We have 16 crystals that contain oxygen. We want one with a band gap of 2.302 eV, give or take 0.200 eV. Each candidate is calculated in turn, using MS-B86bl in VASP.

From earlier calculations, we have the following values of formation energy.

| candidate | structure | formation energy (eV/atom) |
|---|---|---|
| Ba2HfTiO6 | Fm-3m | -3.172 |
| CaTiO3 | R-3 | -3.041 |
| MgHg2O3 | P3m1 | -0.822 |
| YAlCO | P6_3mc | -1.662 |
| SrTiO3 | R-3 | -2.976 |
| SrMgO2 | P4/mmm | -2.260 |
| LiNbO3 | R3c | -2.494 |
| Ba2TiNbO6 | Fm-3m | -2.916 |
| BaRuO3 | cubic perovskite | -1.656 |
| TiSn3O8 | Immm | -1.879 |
| SrHfO3 | I4/mcm | -3.292 |
| SrCaO2 | P4/mmm | -2.687 |
| SiGe6O8 | F-43m | -1.351 |
| Si3SnO8 | Pmmm | -2.107 |
| Pr2TeO2 | P-3m1 | -2.884 |
| TiSnO4 | I4_1md | -2.217 |

We can use a trend seen in crystals that contain oxygen. Those with a higher formation energy mostly have a smaller band gap.

We begin with SrTiO3. Its calculated band gap is 3.905 eV. Too high, so the next pick has a higher formation energy. That is SrMgO2, at -2.260 eV/atom, and it comes out at 2.184 eV. This crystal is the one we were looking for.